## Finding the biaxial strain in the (001) plane that gives SrHfAl2O6 (Imm2) a chosen strain normal to the plane

At which biaxial strain in the (001) plane does the strain normal to the plane of SrHfAl2O6 (Imm2) reach 0.849 %, within 0.090 %? Calculations with MACE-MPA-0 in MACE 0.3.16 answer the question. Calculations are available only at -1.6, -0.8, +0.8 and +1.6 %.

At −0.8 %, the first calculation gives 0.441 %.

So far the value is too low. It is known that a crystal that is stretched in a plane usually gets thinner across it, and this points to −1.6 % as the next setting. The calculation there gives 0.891 %. The target is reached within the tolerance, and the search finishes here.